Among 10 crystals of space group R-3, I wanted to find one with a minimum direct gap of 2.8 eV, allowing 0.2 eV. Rather than calculating all of them, I computed the minimum direct gap with mBJ in VASP for one candidate after another. Before these calculations, I relaxed the structures with a different method, r2SCAN.

The following table shows the mean atomic mass for each candidate, known in advance.

| candidate | mean atomic mass (u) |
|---|---|
| AlInSe3 | 75.74 |
| MnSnO3 | 44.33 |
| CaZnC2O6 | 22.55 |
| AlInS3 | 47.60 |
| AlInO3 | 37.96 |
| La2TiZnO6 | 48.71 |
| ScCu3Se3 | 67.50 |
| La2TiSnO6 | 54.04 |
| RbAlC2O6 | 23.25 |
| CdTiO3 | 41.65 |

Earlier results for crystals of space group R-3 show that those with a higher mean atomic mass mostly have a smaller minimum direct gap. I use this to guide the choice of the next candidate.

The first candidate is AlInO3, with a minimum direct gap of 4.6 eV.

This is too high, so I turned to a crystal with a higher mean atomic mass: La2TiSnO6, whose mean atomic mass is 54.04 u. It gives 1.5 eV.

A linear estimate from the last two results places the target near a mean atomic mass of 47.30 u. The closest remaining candidate is AlInS3 (47.60 u), which gives 2.7 eV.

The search is over: this is the crystal that meets the target of 2.8 eV.